The task is to find which of 12 crystals that contain hafnium has a band gap of 2.24 eV, within 0.20 eV. The band gap is calculated for one candidate at a time, with LDA in Quantum ESPRESSO 7.5. The geometries were taken from an earlier relaxation with PBEsol, a method different from the one used here. The following list gives the known mean atomic mass for all candidates.

```
candidate	structure	mean atomic mass (u)
Ba2HfTiO6	P4/mmm	59.7
MgHfN2	I4_1/amd	57.7
HfSi2O6	C222	36.7
ZrHfO4	I4_1/a	55.6
RbScHf2O6	P4/mmm	58.3
HfTa2NbN4	P-6m2	86.2
CaHf2SnO6	P4/mmm	61.2
Sr3Hf2SnO9	P-3m1	58.8
HfCo2	cubic Laves	98.8
Zr2HfCN2	P-3m1	66.8
Sc2Hf3PC4	R3m	70.4
HfPt6Si6	P6/mmm	116.7
```

Within crystals that contain hafnium, those with a higher mean atomic mass have in earlier results mostly shown a smaller band gap, so the mean atomic mass serves as a guide when choosing among the candidates.

The search starts with Zr2HfCN2, for which the result is 0.00 eV. The result is too low, so we pick HfSi2O6, which has a lower mean atomic mass of 36.7 u. Its calculation gives 4.79 eV. Drawing a straight line through the last two results, we expect the target near a mean atomic mass of 52.7 u. The closest remaining candidate is ZrHfO4 (55.6 u), which yields 4.21 eV. The result is too high, so we pick Ba2HfTiO6, which has a higher mean atomic mass of 59.7 u. Its calculation gives 2.30 eV. We have therefore found the crystal in question and can stop here.